# Adjusting strain along [0001] under uniaxial stress to reach a target reflectance at 589 nm in PbTe (NiAs type)

This section reports on a search for the strain along [0001] under uniaxial stress at which PbTe (NiAs type) attains a reflectance at 589 nm of 51.43 %, with a tolerance of 0.10 %. All runs use HSE06 in VASP. Calculations can be carried out only at the following settings: -2, -1, 0, +1 and +2 %.

The initial run was made at 0 % and produced 52.30 %. As the value is too high and the direction of the dependence is not yet known, a second run followed at -1 %, with the result 51.90 %.

A linear estimate from the last two results places the target at about -2.2 %. The run was made at -2 %, the closest setting available, and yielded 51.40 %. This lies within the tolerance of the target, and the search is concluded after three runs.